The task: find the pressure at which Cd3Ge3B2C2 (P-6m2) has a lattice parameter a of 3.606 Å, to within 0.002 Å. We compute with SevenNet-l3i5 in SevenNet. Runs are possible at 0, 1.5, 3, 4.5 and 6 GPa, and at no other setting.

The search begins at 0 GPa, which gives 3.619 Å.

The current result is too high. We use the fact that pressure usually shortens the lattice parameters and choose 3 GPa as the next setting. This run gives 3.594 Å.

The last two runs, joined by a straight line, reach the target near 1.6 GPa. The run at 1.5 GPa, the nearest setting, returns 3.606 Å.

With this run the target 3.606 Å is met within the tolerance. The search is complete after three runs.